Calculations with r2SCAN in the unnamed code are used to find the biaxial strain in the (001) plane at which the volume per atom of TiC (rock salt) matches 10.132 Å³, with a tolerance of 0.020 Å³. Runs were possible at -1.6, -0.8, 0, +0.8 and +1.6 % only, and the discussion below is confined to these settings.

The search begins at +0.8 %, where the result is 10.255 Å³.
At -0.8 %, the calculation gives 10.012 Å³. This setting was selected because the preceding value was too high and because stretching a crystal usually gives it more volume.
Linear estimation from the two latest runs suggests a setting of about -0.01 %. The nearest available choice, 0 %, is calculated next and yields 10.133 Å³.
This is sufficiently close to the target value of 10.132 Å³, and the search ends here.

The runs described above are collected in the table below, in the order in which they were carried out.

```
strain (%)	volume per atom (Å³)
0.8	10.255
-0.8	10.012
0	10.133
```